The question taken up next concerns HfTaMoC3 (P-3m1): which pressure gives it a volume per atom of 11.284 Å³, to within 0.030 Å³? It is settled by calculations with r2SCAN in GPAW 26.7.0. Calculations are available at 0, 5, 10, 15 and 20 GPa and at no other settings.

The search opens with a run at 5 GPa, which gives 11.118 Å³.

So far the result is too low. It is known that pressure lowers the volume per atom, and this points the search toward 0 GPa. The value there is 11.296 Å³. The target of 11.284 Å³ is thereby met within the tolerance, after two runs in all.